Adjusting the biaxial strain in the (001) plane until Be5Al4Fe2 (C2/m) has the wanted volume per atom

The task is to find the biaxial strain in the (001) plane at which Be5Al4Fe2 (C2/m) has a volume per atom of 10.715 Å³, within 0.030 Å³. I use PBE calculations in VASP 6.6.1 for it. I can run the calculations at -3.6, -2.4, -1.2 and 0 % and at no other settings.

The first result, at 0 %, is 11.321 Å³. So far the value comes out too high. I choose −1.2 % next because stretching a crystal usually gives it more volume, and it gives 11.114 Å³. Drawing a straight line through the last two results, I expect the target near −3.5 %. I run the nearest available setting, −3.6 %, and get 10.714 Å³. This lies within the tolerance, so I stop the search.